### Finding the strain along [0001] under uniaxial stress that gives SiC (P6_3mc) the wanted volume per atom

Using VASP with PBEsol, I searched for the strain along [0001] under uniaxial stress at which the volume per atom of SiC (P6_3mc) comes to 10.215 Å³, within 0.010 Å³. The settings we could run are -2.4, -1.6, -0.8 and 0 %. Nothing in between was computed.

Starting point 0 %, result 10.351 Å³. Stretching a crystal usually gives it more volume. Given that the value is too high, -0.8 % is the sensible next setting, and it gives 10.284 Å³. The last two runs, joined by a straight line, hit the target at roughly -1.62 %. -1.6 % is the nearest setting I can use, and it gives 10.218 Å³. This one is inside the tolerance, and the search ends with three runs.